# Searching crystals that contain tin for a target maximum zone-centre phonon frequency without LO shift

Which of these 12 crystals that contain tin has a maximum zone-centre phonon frequency without LO shift of 772.63 cm⁻¹, within 30.00 cm⁻¹? I calculated the maximum zone-centre phonon frequency without LO shift with PBE in VASP, one candidate at a time.

For each candidate, the mean nearest-neighbour distance from earlier calculations is as follows.

```
candidate   structure  mean nearest-neighbour distance (Å)
SrCaSn2O6      P4/mmm                               2.2074
ZnSnN2            R3m                               2.0647
Si3SnC4          P3m1                               1.9157
SiSn             Pmma                               2.5406
Mg3Sn      Cu3Au type                               3.1735
Si6SnC          P-42m                               2.1751
LaSn3      Cu3Au type                               3.4082
SnC7            P-43m                               1.7178
SiGeSn2O8        Cmmm                               1.8819
GeSnO4           Pnc2                               1.9170
BaZr2SnO6        Amm2                               2.1497
CuHg2Sn       Heusler                               3.0735
```

Among crystals that contain tin, a larger mean nearest-neighbour distance has mostly gone with a lower maximum zone-centre phonon frequency without LO shift in earlier results, so I let that guide which candidate to try.

I started with Mg3Sn, which gives 232.44 cm⁻¹.

Too low. I moved to SrCaSn2O6, whose mean nearest-neighbour distance is smaller at 2.2074 Å, and got 756.17 cm⁻¹.

That is close enough to 772.63 cm⁻¹, so the search ends with this crystal.